This workflow searches for the strain along [0001] under uniaxial stress that brings the density of Al3Sb2As (P3m1) to 3.979 g/cm³ (tolerance 0.007 g/cm³). Each run is an LAK calculation in VASP. No intermediate settings are available, as runs are limited to -3, -1.5, 0, +1.5 and +3 %.

The first run, at 0 %, gives 3.906 g/cm³.

Because stretching a crystal usually lowers its density and the current value is too low, the workflow selects −3 % as the next setting. It returns 3.978 g/cm³. With this value inside the tolerance, the workflow finishes.